We have 11 crystals that contain mercury and want one with a mean nearest-neighbour distance of 2.57 Å, give or take 0.02 Å. The mean nearest-neighbour distance is obtained from PET-OMAD-S calculations in UPET, for one candidate after another.

For each candidate the mean atomic mass is known in advance, as shown in the following table.

| candidate | mean atomic mass (u) |
|---|---|
| Hg3SeS2 (Imm2) | 124 |
| BeCd2HgTe4 (Pm) | 118 |
| Mg2HgSe2S (Cmc2_1) | 73 |
| Hg3As2 (Pn-3m) | 150 |
| CdHgTeS (R3m) | 118 |
| CdHgTeS (P3m1) | 118 |
| Cd3Hg3TeSe2S3 (P31m) | 110 |
| CdHg4Te4Se (R3m) | 150 |
| Ag3Hg3Sn2 (Pmm2) | 145 |
| Ba2Hg3Pd7O14 (C2/m) | 71 |
| Ca3Hg3As2P (P-62m) | 100 |

In earlier results for crystals that contain mercury, candidates with a higher mean atomic mass have mostly had a larger mean nearest-neighbour distance, which points the search in a useful direction.

For the first candidate, CdHg4Te4Se, the calculation gives 2.77 Å. To bring the value down, we pick Hg3SeS2, whose mean atomic mass of 124 u is lower. This yields 2.56 Å. That matches 2.57 Å within the tolerance, so this crystal is the one sought, found after two runs.